Volume per atom of Si2N2O (Cmc2_1) as a function of biaxial strain in the (010) plane

The goal is the biaxial strain in the (010) plane at which Si2N2O (Cmc2_1) has a volume per atom of 11.64 Å³, to within 0.03 Å³. Runs use PBEsol in VASP. Only the settings -3, -2, -1 and 0 % are available for runs.

At -1 %, the calculation gives 11.81 Å³. The current result is too high, and stretching a crystal usually gives it more volume. The search therefore moves to -3 % and obtains 11.43 Å³.

A linear estimate from the last two points puts the target near -1.9 %. We run at -2 %, the closest setting, and get 11.62 Å³. The result lies within the tolerance, and the search ends after three runs.